The aim is to identify which of 11 crystals of space group P-6m2 has a longitudinal speed of sound of 8.43 km/s, to within 0.20 km/s. The longitudinal speed of sound is calculated with PBEsol in the unnamed plane-wave code, one candidate at a time.

The table below gives the mean atomic mass of the candidates, known before the search begins.

```
candidate  mean atomic mass (u)
LuGaIn2O6                  57.0
TiMo3N4                    49.0
Nb2WCN2                    68.3
TiNb2CN2                   45.6
W3MoN4                     87.9
CrMo3C2N2                  49.0
InAg6Sn                   110.1
Cu6PtRh                    84.9
Mo2SiC                     58.0
Nb2Mo3N5                   54.4
W2SiGe                    117.1
```

As earlier results for crystals of space group P-6m2 show, those with a higher mean atomic mass mostly have a lower longitudinal speed of sound, and this relationship informs the order in which candidates are examined.

As the first candidate, W2SiGe is calculated, yielding a longitudinal speed of sound of 5.43 km/s.

The result is below the target, which points to a crystal with a lower mean atomic mass. For Nb2WCN2, with a mean atomic mass of 68.3 u, the value obtained is 7.59 km/s.

To raise the result, a candidate with a lower mean atomic mass is selected, namely LuGaIn2O6 (57.0 u). It yields 5.67 km/s.

With LuGaIn2O6, the result diverged from the target in spite of the rule of thumb, which suggests that more than the mean atomic mass is involved. Since the result falls short of the target, the next candidate is chosen with a lower mean atomic mass. This is TiNb2CN2, with a mean atomic mass of 45.6 u, and its calculation yields 8.50 km/s.

With this result, the crystal sought has been found, the target of 8.43 km/s having been met after four runs.